### Choosing from crystals that contain calcium by Debye temperature

The target is a Debye temperature of 296.80 K, within 10.00 K, among 13 crystals that contain calcium. Each candidate's Debye temperature is calculated in turn with PET-MAD-S 1.6 in UPET 0.3.1. The table gives the known mean atomic mass of each candidate.

```
candidate      structure  mean atomic mass (u)
CaMgS2             Fd-3m                 32.13
CaCuAuSn2           P2/m                107.60
CaIn2O4           spinel                 47.67
CaMgS2              Imma                 32.13
Ca3PI3             Pm-3m                 75.99
CaZn2BiP            Pmmm                 82.16
CaZn2AsP            P2/m                 55.35
CaMgZn2Sn2Se8         C2                 76.02
Ca2ZnAg             Amm2                 63.35
Ca2Cu2AsP          P-6m2                 52.19
Ca4Te3Se           Pm-3m                 77.76
Ca3Al              Fm-3m                 36.80
Sr3CaHg2Sn2        P-4m2                117.69
```

Among crystals that contain calcium, a higher mean atomic mass has mostly gone with a lower Debye temperature in earlier results. That guided the choice here.

1. First candidate: Ca3PI3, giving 247.57 K.
2. Since the value is too low, the next choice is Ca2ZnAg, whose mean atomic mass is lower at 63.35 u. The result is 222.60 K.
3. Contrary to expectation from mean atomic mass, the result for Ca2ZnAg lies further from the target. The search continues with another candidate. Since the value is too low, the next choice is CaIn2O4, whose mean atomic mass is lower at 47.67 u. The result is 378.37 K.
4. The last two results give a linear estimate of about 55.88 u for the mean atomic mass. Among the remaining candidates, CaZn2AsP is nearest at 55.35 u. It gives 294.10 K.

This is the crystal I was looking for, so the search ends here.